To find a crystal with a maximum zone-centre phonon frequency without LO shift of 184 cm⁻¹ (tolerance 10 cm⁻¹) among 12 crystals of space group P6_3mc, we calculated candidates individually with rev-vdW-DF2 in VASP.

Already known for all candidates, the mean atomic mass is shown below.

| candidate | mean atomic mass (u) |
|---|---|
| GePBr | 61.17 |
| PbCl2 | 92.70 |
| Ga2TeSe | 86.50 |
| SnS | 75.38 |
| MoSeS | 68.99 |
| PbBr2 | 122.34 |
| SbTeCl | 94.94 |
| BiTeCl | 124.01 |
| ReTeS | 115.29 |
| SnSeS | 76.58 |
| PbI2 | 153.67 |
| Al2TeSe | 65.13 |

Guided by earlier results for crystals of space group P6_3mc, candidates were chosen on the basis that a higher mean atomic mass mostly goes with a lower maximum zone-centre phonon frequency without LO shift among them.

For SbTeCl, the first candidate, the calculated maximum zone-centre phonon frequency without LO shift is 214 cm⁻¹.

Being too high, the value calls for a higher mean atomic mass. For ReTeS, with 115.29 u, the result is 370 cm⁻¹.

Moving away from the target, the result of ReTeS shows that the mean atomic mass is not the only relevant factor. We continued with further candidates. With the value above the target, we turned to BiTeCl, whose mean atomic mass is higher at 124.01 u, giving 190 cm⁻¹.

No other candidates were needed, because this crystal meets the target of 184 cm⁻¹ within the tolerance.